This workflow searches for the biaxial strain in the (001) plane that brings the mean nearest-neighbour distance of ZrTiPb2O6 (Pmm2) to 2.042 Å (tolerance 0.001 Å). Each run is a PBEsol calculation in Quantum ESPRESSO. The permitted settings are fixed at -1.5, -0.75, 0, +0.75 and +1.5 %, and no other values can be requested.

We start at 0 %, which gives 2.033 Å.

Because stretching a crystal usually moves its atoms apart and the current value is too low, the workflow selects +1.5 % as the next setting. It returns 2.041 Å.

With this value inside the tolerance, the workflow finishes.